Among 13 crystals of space group R-3m, a crystal with a transverse speed of sound of 4.353 km/s (tolerance 0.100 km/s) was sought. Each candidate was calculated in turn with r2SCAN in VASP 6.6.1. Previously calculated volumes per atom of the candidates are listed below.

```
candidate   volume per atom (Å³)
Mg2AlGa3O8                10.156
TaPd                      16.382
AuPt                      16.345
Sn2SO3                    16.551
Rh                        13.802
SrCaO2                    15.547
InBiTe2                   33.727
K4CdP2                    36.109
YSc2GaN4                  11.723
MnS                       17.232
LaTlSe2                   32.349
CrB3                       7.900
Sn2Te3Se                  32.367
```

Earlier results for crystals of space group R-3m showed that those with a larger volume per atom mostly had a lower transverse speed of sound. This trend was used to choose the next candidate.

The search started with Sn2Te3Se, which gave 1.398 km/s. Since the value fell short of the target, Rh was chosen for its smaller volume per atom of 13.802 Å³. The result was 3.219 km/s. With the result too low, the search moved to a smaller volume per atom: CrB3 (7.900 Å³), which gave 6.747 km/s. The last two results, joined by a straight line, indicated a volume per atom of roughly 11.905 Å³. The next candidate was YSc2GaN4 (11.723 Å³), giving 4.398 km/s. This crystal fulfilled the target, 4.353 km/s, and the search ended after four runs.